### HfNb2N3 (P2/m): finding the pressure for a given density

Which pressure gives HfNb2N3 (P2/m) a density of 10.64 g/cm³, within 0.02 g/cm³? Runs with PBE in VASP 6.6.1 settle this. The runs are restricted to 0, 5, 10 and 15 GPa, and no other settings are available.

The first run, at 0 GPa, gives 10.14 g/cm³. So far the result is too low, and pressure raises the density. This points to 5 GPa, where we obtain 10.31 g/cm³.

A straight line through the last two runs reaches the target at about 14.7 GPa. The nearest available setting is 15 GPa, which gives 10.63 g/cm³. The result agrees with the target of 10.64 g/cm³ within the tolerance, so no further runs are needed.

The runs described above are collected in the following table, in the order they were performed.

| pressure (GPa) | density (g/cm³) |
|---|---|
| 0 | 10.14 |
| 5 | 10.31 |
| 15 | 10.63 |